## Locating a prescribed elastic constant C12 within crystals of space group R3m

There are 10 crystals of space group R3m to choose from. We look for one with an elastic constant C12 of 41 GPa, within 7 GPa, calculating one candidate at a time with SevenNet-l3i5 in SevenNet 0.13.0.

The mean nearest-neighbour distance of each candidate has been calculated before. The table that follows reports these results.

| candidate | mean nearest-neighbour distance (Å) |
|---|---|
| MnCdTe2 | 2.77 |
| Cd5Te2Se2S | 2.69 |
| WMoC | 2.12 |
| Ga4Sb2AsP | 2.50 |
| In4BiAsP2 | 2.65 |
| AlNiCuIr | 2.47 |
| ZnSiN2 | 1.79 |
| Nb2AlCo7Mo3 | 2.47 |
| AlGaSbAs | 2.53 |
| MgGaInS4 | 2.47 |

Among crystals of space group R3m, a larger mean nearest-neighbour distance has in earlier results mostly gone together with a lower elastic constant C12. The search draws on this tendency.

Starting with WMoC, we obtain 180 GPa.

The next candidate, In4BiAsP2, has a larger mean nearest-neighbour distance of 2.65 Å, since the last result was too high. It gives 28 GPa.

The straight line through the previous two results points to a mean nearest-neighbour distance of about 2.60 Å. The nearest candidate left is AlGaSbAs, whose mean nearest-neighbour distance is 2.53 Å. The result is 37 GPa.

This lies within the tolerance. This crystal is the one that was sought.